Density of states near the Fermi level among crystals that contain niobium

Using PBEsol in GPAW 26.7.0, we calculate the density of states near the Fermi level of 11 crystals that contain niobium one by one until we find a density of states near the Fermi level of 0.593 states/eV per atom within 0.020 states/eV per atom.

The table below lists the mean nearest-neighbour distance for each candidate, taken from earlier calculations.

\begin{tabular}{lrr}
\hline
candidate & structure & mean nearest-neighbour distance (Å) \\
\hline
ZrNbSi4 & F222 & 2.59 \\
Zr2Ti2NbN5 & Immm & 2.17 \\
NbCrPb & P-62m & 2.80 \\
Ta3Nb3Ge2 & R32 & 2.63 \\
ScNbSi & Fmmm & 2.66 \\
NbAsF & Cmmm & 2.30 \\
TiNbSn2O6 & I4mm & 2.00 \\
Li2NbSe2 & P-4m2 & 2.55 \\
NbSi2 & P6/mmm & 2.56 \\
NbWSi3Ge & Amm2 & 2.65 \\
TaNb4N5 & P-6m2 & 2.21 \\
\hline
\end{tabular}

Among crystals that contain niobium, a larger mean nearest-neighbour distance has so far mostly gone with a higher density of states near the Fermi level. This guides the choice of the next candidate.

The first candidate is TaNb4N5, and its density of states near the Fermi level comes out as 0.106 states/eV per atom. The result is below target, so ZrNbSi4, with a larger mean nearest-neighbour distance of 2.59 Å, is next. It gives 0.222 states/eV per atom. As the value falls short of the target, the next candidate is chosen with a larger mean nearest-neighbour distance. This is NbCrPb (2.80 Å), which yields 0.845 states/eV per atom. A straight line through the last two results puts the target at a mean nearest-neighbour distance of about 2.72 Å. Of the crystals left, ScNbSi comes nearest (2.66 Å), and it gives 0.602 states/eV per atom. So this is the crystal we were looking for.